The aim is to find the biaxial strain in the (001) plane at which Co3O4 (Fd-3m) has a volume per atom of 9.197 Å³ to within 0.020 Å³, using PBE in VASP 6.6.1. We can carry out calculations at -4.5, -3, -1.5 and 0 %, and at no other settings.

The first run, at −4.5 %, gives 9.060 Å³.

Because stretching a crystal usually gives it more volume, a result that is too low calls for a move towards −3 %. That run gives 9.200 Å³.

That is within the tolerance of the target, so the search stops here.

An interpolation puts exactly 9.197 Å³ at about −3.03 %.